# Biaxial strain in the (110) plane needed for a given density in SiGe7 (P-43m)

Search over biaxial strain in the (110) plane for SiGe7 (P-43m). Target density: 4.86 g/cm³ ± 0.01 g/cm³. Method PBEsol, program GPAW. The available settings are -2, -1, 0, +1 and +2 %, and no others can be run.

Run 1: 0 %, result 4.93 g/cm³. Current result: too high. Because stretching a crystal usually lowers its density, +1 % is the setting to try next. The run gives 4.86 g/cm³. The target is met within tolerance after two runs. No further runs.